You wanted to know which of the 13 crystals that contain antimony has a band gap of 0.4 eV, within 0.1 eV. Since the band gap has to be calculated for one candidate at a time, I ran them one after another with HSE03 in VASP. Before these calculations, the structures were relaxed with PBE. The mean atomic mass was known beforehand for all candidates, and I have listed it in the table below.

| candidate | mean atomic mass (u) |
|---|---|
| B4Sb3As (P-43m) | 60 |
| Al4SbAs2P (Pmm2) | 51 |
| Al3SbP2 (Cc) | 44 |
| AlGaSbAs (Pmm2) | 73 |
| Al2GaSb2As (P3m1) | 74 |
| Ga3In3SbP5 (Pm) | 69 |
| RuSb2 (Pnnm) | 115 |
| FeRuSb2O6 (C2/m) | 50 |
| B4BiSbAs2 (P-42m) | 65 |
| GaAlSb2 (Pmn2_1) | 85 |
| Ga2SbAs (P3m1) | 84 |
| B2SbAs (P-4m2) | 55 |
| Al2SbP (Cm) | 52 |

Since earlier results for crystals that contain antimony show that a higher mean atomic mass mostly comes with a smaller band gap, I let this guide the choice. I started with GaAlSb2, whose band gap came out at 1.1 eV. This was too high, which called for a higher mean atomic mass. I chose RuSb2 at 115 u, and the result was 0.4 eV. That makes this crystal the one being looked for, and the search stops here.